**Searching crystals that contain strontium for a given formation energy**

We have 12 crystals that contain strontium, and we want the one whose formation energy comes to -1.212 eV/atom, give or take 0.100 eV/atom. Each candidate gets its own SevenNet-0 calculation in SevenNet.

Earlier calculations give us the volume per atom of every candidate, as listed here:

| candidate | structure | volume per atom (Å³) |
|---|---|---|
| BaSrTiRuO6 | P4mm | 12.8 |
| SrCaFe2Bi4 | P4mm | 27.0 |
| BaSrRu2O6 | Amm2 | 13.2 |
| Sr2ZnCu2S2O2 | I4/mmm | 16.0 |
| BaSrHfTiO6 | Pmmm | 13.6 |
| SrYbMg4Bi4 | C2/m | 31.8 |
| SrAl2SnO6 | I-42m | 10.7 |
| SrFePt | Imma | 19.4 |
| Sr2CaO3 | P-3m1 | 16.5 |
| Sr2LaTaO6 | Pmm2 | 17.9 |
| SrLaTiAlO6 | F-43m | 11.6 |
| SrCuSO | Pmmm | 17.7 |

We can use a trend from earlier results: among crystals that contain strontium, the volume per atom and the formation energy mostly rise together. So when the formation energy should be higher, we pick a candidate whose volume per atom is larger.

Starting with SrFePt, the formation energy is -0.225 eV/atom. Too high. BaSrHfTiO6, whose volume per atom is 13.6 Å³, is smaller in volume per atom and gives -3.270 eV/atom. A straight line through the two latest results crosses the target at a volume per atom of about 17.5 Å³. So we pick SrCuSO, with 17.7 Å³, and get -1.209 eV/atom. We can stop here. SrCuSO comes out at -1.209 eV/atom, which is on target, after three runs.